## Matching a given maximum atomic spin moment among films that contain manganese

Among 14 films that contain manganese, the one with a maximum atomic spin moment of 2.478 μB, within 0.050 μB, is sought. Candidates are calculated one after another with PBEsol, using the unnamed plane-wave code. The mean nearest-neighbour distance of each candidate, known from earlier calculations, is listed in the following table.

| candidate | crystal structure | film | mean nearest-neighbour distance (Å) |
|---|---|---|---|
| Mn2P(10-10) | P-62m | 15.6 Å | 2.28 |
| BaMn2P2(101) | I4/mmm | 3.6 Å | 2.40 |
| Mn3As2(010) | C2/m | 3.5 Å | 2.37 |
| Mn2PtRuP2(100) | Pmn2_1 | 7.3 Å | 2.31 |
| KMnCoAs2(100) | I-4m2 | 5.7 Å | 2.50 |
| MnFe2(10-10) | P-3m1 | 6.8 Å | 2.34 |
| Mn3Cd2Te5(11-20) | R3m | 4.5 Å | 2.66 |
| Mn4AsP3(100) | – | 10 Å, As at the surface | 2.28 |
| MnCoMoB4(001) | – | 12 Å, Mn at the surface | 1.94 |
| Mn5Zn2Al3Co10(110) | – | 10 Å, Zn at the surface | 2.39 |
| MnCoSb4(110) | P2/m | 11.4 Å | 2.50 |
| Mn2IrGe(110) | F-43m | 6.2 Å | 2.49 |
| MnW(010) | Cmm2 | 4.2 Å | 2.46 |
| V2Mn5Fe3B10(100) | – | 7 Å, V at the surface | 1.93 |

The choice was guided by a trend found in earlier results for films that contain manganese: where the mean nearest-neighbour distance is larger, the maximum atomic spin moment is mostly larger as well. Starting with Mn2IrGe(110), the calculated value is 3.444 μB. Since the result is too high, Mn2P(10-10) is chosen next for its smaller mean nearest-neighbour distance of 2.28 Å. Its calculated value is 2.506 μB. This crystal is therefore the one sought.